It is asked which of 9 crystals that contain beryllium has a mean nearest-neighbour distance of 2.2240 Å, within 0.0100 Å. The mean nearest-neighbour distance is calculated with PBE+D3 in SIESTA for one candidate at a time.

Values of the mean atomic mass, known beforehand for every candidate, are collected in the following table.

```
candidate       structure  mean atomic mass (u)
Be3Cd4Te6Se            Cm                 94.37
BeO              wurtzite                 12.51
ZnBeGe2As2P2           C2                 53.93
Be2SeS              P-4m2                 32.26
BeTe             wurtzite                 68.31
La2Be3P4            P-6m2                 47.64
BeSe             wurtzite                 43.99
BeSe          zinc blende                 43.99
BeS           zinc blende                 20.54
```

The choice is guided by a trend seen in earlier results for crystals that contain beryllium: among them, a higher mean atomic mass mostly goes with a larger mean nearest-neighbour distance.

1. For the first candidate, ZnBeGe2As2P2, the calculation gives 2.2715 Å.
2. To lower the result, a crystal with a lower mean atomic mass is required, and La2Be3P4, with 47.64 u, is selected. It gives 2.2890 Å.
3. Against the expectation from the rule of thumb, the value for La2Be3P4 lies further from the target. It follows that the mean atomic mass is not all that matters, and further candidates are examined. A crystal with a lower mean atomic mass is needed because the last value is too high. The choice falls on BeSe (wurtzite) (mean atomic mass 43.99 u), which gives 2.2339 Å.

With this, the crystal that was sought has been found.